This memo describes a search for the pressure at which MoSi2 (I4/mmm) has a lattice parameter a of 3.1939 Å, within 0.0030 Å. Each run is a calculation with PBEsol in VASP. Runs are possible at 0, 3, 6 and 12 GPa and at no other setting.

Starting at 3 GPa, the calculation gives 3.1769 Å. So far the result is too low. It is known that pressure usually shortens the lattice parameters, and this points to 0 GPa as the next setting. That run gives 3.1920 Å. This is within the tolerance, so the search ends here after two runs.